We search among 10 crystals of space group Immm that contain nitrogen for one whose maximum zone-centre phonon frequency without LO shift equals 501.5 cm⁻¹ to within 4.0 cm⁻¹. Each candidate is calculated in turn, using PBE in VASP 6.6.1.

The table below lists, for each candidate, the volume per atom obtained in earlier calculations.

| candidate | volume per atom (Å³) |
|---|---|
| Sc2InN3 | 12.0 |
| YGa2N3 | 11.6 |
| Sc2AlN3 | 10.6 |
| LuSc2N3 | 12.2 |
| Sc3In2N5 | 12.1 |
| Lu2YN3 | 13.9 |
| Zr2HfN3 | 12.0 |
| Sc2GaN3 | 11.0 |
| Sc4InN5 | 11.8 |
| Al2BN3 | 7.5 |

Since earlier results for crystals of space group Immm that contain nitrogen show that a larger volume per atom mostly goes with a lower maximum zone-centre phonon frequency without LO shift, the volume per atom of each candidate serves as a guide in choosing which one to try.

1. The first candidate is Al2BN3, and its maximum zone-centre phonon frequency without LO shift comes out as 788.8 cm⁻¹.
2. Being above the target, the result points toward a larger volume per atom, so we calculate Lu2YN3 (13.9 Å³) and find 502.6 cm⁻¹.

This is within the tolerance around the target of 501.5 cm⁻¹, so the crystal sought has been found.